## A search of crystals that contain lithium for a given band gap

Which of 9 crystals that contain lithium reaches a band gap of 5.0 eV, within 0.2 eV? Candidates are calculated one after another with LDA in GPAW. Crystal structures were relaxed beforehand with r2SCAN.

The candidates, with their known mean atomic mass:

| candidate | structure | mean atomic mass (u) |
|---|---|---|
| Li3NbO4 | Pnma | 22.2 |
| Li2IBr | P4/mmm | 55.2 |
| LiMg2Hg | Heusler | 64.0 |
| NaLiMg2F6 | Amm2 | 19.3 |
| Li2MgC2O6 | R-3 | 14.4 |
| LiInS2 | I4_1/amd | 46.5 |
| LiInS2 | I-42d | 46.5 |
| LiAlSe2 | I-42d | 48.0 |
| Li2GeSe3 | Imm2 | 53.9 |

Among crystals that contain lithium, a higher mean atomic mass has mostly gone with a smaller band gap in earlier results. The search uses this to choose candidates.

NaLiMg2F6 is calculated first and gives 6.9 eV.

The result is above target. Next is Li3NbO4, with a higher mean atomic mass of 22.2 u, giving 5.1 eV.

With this result inside the tolerance, this crystal is the answer. The search ends.